To find which of 12 crystals that contain nitrogen has a minimum direct gap of 4.365 eV within 0.100 eV, calculations with PBEsol in Quantum ESPRESSO 7.5 were carried out candidate by candidate. For each candidate, the mean nearest-neighbour distance is known from previous calculations and is shown in the table below.

| candidate | structure | mean nearest-neighbour distance (Å) |
|---|---|---|
| ScAlN2 | I4_1/amd | 2.04 |
| Zr2SN2 | P-3m1 | 2.26 |
| ScIn3N4 | Pm-3m | 2.30 |
| Si2CN4 | Aea2 | 1.50 |
| Ca3AsN | Pnma | 2.51 |
| ScAl2InN4 | R-3m | 2.12 |
| YScInN3 | Imm2 | 2.28 |
| Sr2SiCN4 | C2/m | 1.70 |
| Li6Br3N | P-3m1 | 2.33 |
| AlB4N5 | R3m | 1.57 |
| YAlGaN3 | Cm | 1.95 |
| Sr2HgN2 | I4/mmm | 2.22 |

Earlier results for crystals that contain nitrogen show that those with a larger mean nearest-neighbour distance mostly have a smaller minimum direct gap. This relation was used to guide the choice of candidates. The search was begun with Sr2HgN2, for which 0.839 eV was obtained. Too low a result led to the choice of a crystal with a smaller mean nearest-neighbour distance, namely Si2CN4 (1.50 Å), which yielded 4.311 eV. The search was accordingly concluded, this crystal being the one that was looked for.